Films that contain tellurium: picking one by its ionisation energy

We search 16 films that contain tellurium for an ionisation energy of 6.068 eV, within 0.080 eV, calculating one candidate at a time with r2SCAN in the unnamed code.

Here is the band gap for each candidate, taken from earlier calculations.

| candidate | crystal structure | film | band gap (eV) |
|---|---|---|---|
| Cu2GeTeS2(100) | Imm2 | 7.8 Å | 0.53 |
| Bi2TeO2(101) | I4/mmm | 3.8 Å | 1.09 |
| CuBiTeO(100) | P4/nmm | 10.0 Å | 0.16 |
| MgZn2Hg2Te5(100) | I-4m2 | 8.9 Å | 1.31 |
| ZnHgTeSe(11-20) | P3m1 | 8.5 Å | 1.52 |
| SnPb4Te2S3(010) | I4mm | 6.2 Å | 0.81 |
| Pb5Te2Se2S(11-20) | R3m | 8.8 Å | 1.41 |
| Ag2SiTe3(010) | Cmc2_1 | 7.6 Å | 1.31 |
| MgTe(10-10) | NiAs type | 10.9 Å | 1.88 |
| ZnCdTe2(010) | Cm | 11.1 Å | 1.92 |
| TeO2(100) | P4_12_12 | 12.1 Å | 3.41 |
| CdHgTeSe(11-20) | P3m1 | 9.1 Å | 1.31 |
| Pb2TeSe(001) | C2/m | 21.8 Å | 0.78 |
| MgZnTe2(110) | I-42d | 20.0 Å | 2.56 |
| ZrGeTe(100) | P4/nmm | 7.7 Å | 0.23 |
| Al2CuAgTe4(100) | I-42m | 12.1 Å | 0.97 |

For films that contain tellurium, earlier results tell us something useful: when the band gap is larger, the ionisation energy is mostly higher too. So we let the band gap steer the search.

We try SnPb4Te2S3(010) first and find 3.855 eV. Too low. We move to a larger band gap and take TeO2(100), whose band gap is 3.41 eV. It gives 6.023 eV. Here we find it: this is the crystal we are after.